Calculations with PET-OMat-S in UPET, done for one candidate at a time, are used to find which of 11 crystals that contain zirconium has a transverse speed of sound of 4.55 km/s, within 0.10 km/s. For each candidate, earlier calculations provide the mean nearest-neighbour distance:

| candidate | mean nearest-neighbour distance (Å) |
|---|---|
| ZrCuPb2 (P4/nmm) | 2.911 |
| Zr2Hf3C5 (C2/m) | 2.327 |
| Zr2TaSiC2 (P3m1) | 2.350 |
| ZrVN2 (Imm2) | 2.157 |
| Zr2HfN3 (Immm) | 2.267 |
| Zr3TaC4 (R-3m) | 2.306 |
| Sc2ZrN3 (Immm) | 2.266 |
| ZrHf3Pt4Ge4 (P-43m) | 2.671 |
| Zr3CN2 (P2_1/m) | 2.297 |
| ZrTi6C2N5 (Cm) | 2.112 |
| ZrTaCN (P3m1) | 2.274 |

In earlier results for crystals that contain zirconium, those with a larger mean nearest-neighbour distance were mostly the ones with a lower transverse speed of sound. This is used to pick the next candidate. For ZrVN2, the first candidate, the result is 4.79 km/s. With the value above the target, Sc2ZrN3 is tried next for its larger mean nearest-neighbour distance of 2.266 Å. The result is 5.40 km/s. With Sc2ZrN3, the result moved away from the target, so factors other than the mean nearest-neighbour distance play a part. The search goes on. Since the result is too high, the next candidate has a larger mean nearest-neighbour distance. Zr2Hf3C5, with 2.327 Å, gives 4.00 km/s. Next is Zr3TaC4, with a mean nearest-neighbour distance of 2.306 Å, closest among the remaining candidates to the estimate of 2.303 Å from a straight line through the last two results. It gives 4.56 km/s. The target of 4.55 km/s is met within the tolerance by this crystal, and no further candidates are needed.